Selecting from crystals of space group P-3m1 by mean nearest-neighbour distance

The search covers 11 crystals of space group P-3m1 and seeks a mean nearest-neighbour distance of 2.2983 Å, within 0.0300 Å, using r2SCAN in the unnamed code for one candidate after another. For every candidate, the mean atomic mass is already known and appears in the table.

```
candidate   mean atomic mass (u)
Ti3MoGe2                    64.1
HfCu2P2                     73.5
NaLi3C2O6                   13.7
Ti3CN2                      30.6
Ba3TiTa2O9                  64.4
IrRu                       146.6
La2S3                       74.8
HfNbAlN3                    56.7
InAu2Sn                    156.9
Ti3Cu2Mo                    61.1
Sc2TiN3                     30.0
```

Among crystals of space group P-3m1, a higher mean atomic mass mostly goes with a larger mean nearest-neighbour distance, according to earlier results. The search uses this to choose candidates.

Starting with Ti3CN2, the search obtains 2.1198 Å.

That is too low, so the next candidate has a higher mean atomic mass: HfNbAlN3, with a mean atomic mass of 56.7 u. It gives 2.1289 Å.

Since the value lies below the target, the search picks La2S3, whose mean atomic mass of 74.8 u is higher. It gives 2.8821 Å.

The last two results, joined by a straight line, point to a mean atomic mass of about 60.8 u. Ti3Cu2Mo (61.1 u) lies nearest and gives 2.6645 Å.

The search ends without a match. The results so far and the rule that guides the search place the wanted crystal at a mean atomic mass between 56.7 u and 61.1 u, but no untried candidate falls in that range. The closest result belongs to HfNbAlN3, at 2.1289 Å.